## ZrTi3O8 (Cm): finding the biaxial strain in the (010) plane that gives the wanted density

Here the goal is a density of 4.23 g/cm³ for ZrTi3O8 (Cm), within 0.01 g/cm³, and the setting to vary is biaxial strain in the (010) plane. All runs use PBEsol in VASP 6.6.1. Runs were only possible at -3, -1.5, 0, +1.5 and +3 %, so the answer is limited to those points.

The first run, at −3 %, gives 4.31 g/cm³. Given that stretching a crystal usually lowers its density and that the result is too high, 0 % is next. That run returned 4.16 g/cm³. From a linear estimate through the last two runs, the target should be near −1.4 %. The closest available setting, −1.5 %, gives 4.23 g/cm³. That is within tolerance of the target, so the search stops here.